### Screening crystals of space group P3m1 by product of resistivity and mean free path

One candidate at a time, calculations with PBEsol in the unnamed code determine the product of resistivity and mean free path until one of 12 crystals of space group P3m1 gives 11.4 ×10⁻¹⁶ Ω m² within 0.4 ×10⁻¹⁶ Ω m².

For each candidate, the Fermi velocity is already known from earlier calculations:

| candidate | mean Fermi velocity (×10⁵ m/s) |
|---|---|
| TiTaCN | 4.3 |
| GaCu | 9.0 |
| AlRu | 3.6 |
| NbAlN2 | 3.1 |
| AlCuIr | 5.6 |
| TiCu | 2.0 |
| AuPd2Sn | 5.2 |
| NbMoSiC | 2.7 |
| TiMoC | 2.1 |
| ZrWC | 2.1 |
| AlCuPt | 7.0 |
| HfWSi | 3.6 |

Earlier results for crystals of space group P3m1 show that those with a higher Fermi velocity mostly have a smaller product of resistivity and mean free path. This guides the choice of candidates.

Starting with ZrWC, the search obtains 31.4 ×10⁻¹⁶ Ω m². That is too high, so the next candidate has a higher Fermi velocity: GaCu, with a Fermi velocity of 9.0 ×10⁵ m/s. It gives 7.6 ×10⁻¹⁶ Ω m². The result falls short of the target. The search moves to a lower Fermi velocity and takes AlCuPt (7.0 ×10⁵ m/s), which gives 8.2 ×10⁻¹⁶ Ω m². Too low. A candidate with a lower Fermi velocity follows, namely AlCuIr at 5.6 ×10⁵ m/s, and yields 10.3 ×10⁻¹⁶ Ω m². By a linear estimate, the target corresponds to a Fermi velocity of about 4.9 ×10⁵ m/s. Of the candidates left, AuPd2Sn with 5.2 ×10⁵ m/s comes closest and returns 11.5 ×10⁻¹⁶ Ω m². This crystal is the one the search looks for, so the search stops here.